In this example we search 12 crystals that contain strontium for one with a Young's modulus of 68 GPa, within 8 GPa. Each candidate's Young's modulus is calculated in turn with PBE in VASP.

Here is the volume per atom of each candidate, as found in earlier calculations.

| candidate | structure | volume per atom (Å³) |
|---|---|---|
| BaSrTi2O6 | Fm-3m | 12.7 |
| Sr4Se3S | Pm-3m | 30.4 |
| BaSrZr2O6 | P4/mmm | 14.9 |
| SrNbO3 | cubic perovskite | 13.4 |
| Sr2CaMgC4O12 | Pm | 12.1 |
| Sr4MgZnB4O12 | C2/m | 11.8 |
| SrZr2SnO6 | P4/mmm | 14.5 |
| SrLi3InTe4 | P-43m | 34.5 |
| Sr4P2O | I4/mmm | 26.8 |
| BaSrCl4 | Pmmn | 31.3 |
| K5SrCaP3 | I-4m2 | 33.2 |
| Sr2MgReO6 | Fm-3m | 12.7 |

Earlier results for crystals that contain strontium show that those with a larger volume per atom mostly have a lower Young's modulus. We use this to guide our choice. The first candidate is Sr2MgReO6. Its Young's modulus comes out as 190 GPa. That is too high, so we pick a crystal with a larger volume per atom: Sr4P2O, whose volume per atom is 26.8 Å³. It gives 82 GPa. A linear estimate from the last two results suggests a volume per atom of about 28.6 Å³. Among those left, Sr4Se3S is nearest at 30.4 Å³. Its result is 70 GPa. This is within the tolerance, so this crystal is the one we were looking for.